**The band gap across crystals that contain tellurium: looking for a given value**

There are 10 crystals that contain tellurium to choose from. The target is a band gap of 5.3 eV, with a tolerance of 0.1 eV. The candidates are calculated one after another with PBE0 in the unnamed plane-wave code. Before these calculations, all structures were relaxed with PBE. For all candidates, the mean atomic mass is already available. The following table lists it.

```
candidate	mean atomic mass (u)
Rb2NiTe2 (Immm)	96.97
Zn2Cd2Te3Se (R3m)	102.17
GaCuTe2 (I-42d)	97.12
HgTe (P3_221)	164.09
ZnTe (P6_222)	96.49
Li2ZrTeO6 (R3)	32.87
GeSnBi2Sb2Te8 (P2)	133.83
CdTe (P3_221)	120.00
Sr2NiTeO6 (I4/m)	45.75
MgTe (rock salt)	75.95
```

Among crystals that contain tellurium, a higher mean atomic mass mostly goes with a smaller band gap. This is known from earlier results. It helps us choose the next candidate.

The first candidate is ZnTe. Its band gap comes out as 1.8 eV. Since the value is too low, the search moves to a lower mean atomic mass. The next candidate is Li2ZrTeO6, with 32.87 u. It gives 5.3 eV. This crystal meets the target. No further candidates need to be checked.